## A target band gap among crystals that contain indium

Among 11 crystals that contain indium, we look for a band gap of 0.876 eV, within 0.100 eV. Calculations with r2SCAN+D3(BJ)-ATM in the unnamed code handle one candidate at a time.

For each candidate, the volume per atom comes from earlier calculations. They are listed below.

```
candidate    structure  volume per atom (Å³)
In4As3P           Cmm2                  27.5
GaIn3O6             R3                  11.8
Al2GaIn2Sb5        R3m                  31.2
Al2In2AsP3        Fmm2                  23.3
ScAlIn2N4         Pmmm                  11.3
ScAlIn2O6           Cm                  11.7
Al2InBSb4          R3m                  27.7
ZnAlInO4           R3m                  11.1
InSe          P6_3/mmc                  29.9
Al5InN6           P31m                  11.1
AlGa2InAs4        Amm2                  23.9
```

In earlier results for crystals that contain indium, those with a larger volume per atom mostly had a smaller band gap. This rule shapes which candidate comes next. The search opens with Al2InBSb4. Its band gap is 0.000 eV. The result falls short. We turn to a crystal with a smaller volume per atom: Al2In2AsP3, at 23.3 Å³. Its result is 1.678 eV. Drawing a straight line through the last two results suggests a volume per atom of about 25.4 Å³. Next is AlGa2InAs4, which comes nearest with 23.9 Å³. It returns 0.894 eV. The result falls within the tolerance. This is the crystal the search set out to find.